Search of films that contain bismuth for a target ionisation energy

Which of 12 films that contain bismuth has an ionisation energy of 5.96 eV within 0.10 eV? Candidates are calculated one at a time with PBEsol in the unnamed code.

Known band gaps of the candidates, from earlier calculations, are as follows.

```
candidate	crystal structure	film	band gap (eV)
Ba2FeBiO6(110)	Fm-3m	5.8 Å	0.86
GaBiTeO6(11-20)	P312	10.4 Å	2.05
SrBi2O6(11-20)	P-31m	8.4 Å	0.83
Sr2ScBiO6(11-20)	R-3	11.6 Å	1.28
GaBiO3(001)	Pcca	9.9 Å	1.82
Ca4Bi2O(100)	I4/mmm	4.7 Å	0.66
Bi2SeO6(110)	Ccce	5.3 Å	2.91
LaNiBi(110)	half-Heusler	4.7 Å	0.60
Sr2ZnBiP(010)	P2_1/m	4.5 Å	1.07
CdBiBrO2(010)	P2_1/m	6.3 Å	2.89
KBiS2(11-20)	R-3m	12.3 Å	1.78
Pb2Bi2Te5(010)	Cm	12.7 Å	0.84
```

Guide for films that contain bismuth: a larger band gap mostly means a higher ionisation energy, according to earlier results.

Starting with GaBiTeO6(11-20), the calculated ionisation energy is 7.12 eV.

The last value is too high. Moving to a smaller band gap, the next candidate is Sr2ScBiO6(11-20), with 1.28 eV. It gives 6.00 eV.

This crystal satisfies the requirement, so no further candidates are checked. Total: two runs.